Setting the mean nearest-neighbour distance of Ti2SiGe (P-6m2): a search over biaxial strain in the (11-20) plane

At which biaxial strain in the (11-20) plane does the mean nearest-neighbour distance of Ti2SiGe (P-6m2) reach 2.574 Å, within 0.001 Å? This is answered with PBEsol calculations in GPAW. Runs are available only at -2, -1, 0, +1 and +2 %.

The search begins at 0 %, with a result of 2.567 Å.

The last result was too low. Given that stretching a crystal usually moves its atoms apart, +2 % is chosen next. It yields 2.574 Å. The result lies within tolerance. Total: two runs.